Finding the shear strain between [100] and [010] that gives Ge5Sn3TeSe7 (Pm) a chosen minimum direct gap

For Ge5Sn3TeSe7 (Pm), the question is which shear strain between [100] and [010] brings the minimum direct gap to 1.050 eV within 0.005 eV. Calculations with HSE06@PBE in GPAW 26.7.0 were used to find out. Prior to the calculations reported here, each structure was relaxed with rev-vdW-DF2. Only a fixed set of settings was available for the calculations, namely 0, +1.8, +3.6 and +5.4 %, so the answer has to be one of these.

A first run was made at +1.8 %, and the result is 1.060 eV.

This is too high. One result is not enough to tell which way to move, so a second run was done at +3.6 %, and it gives 1.048 eV. The result is within the tolerance of the target, so the search finished after two runs.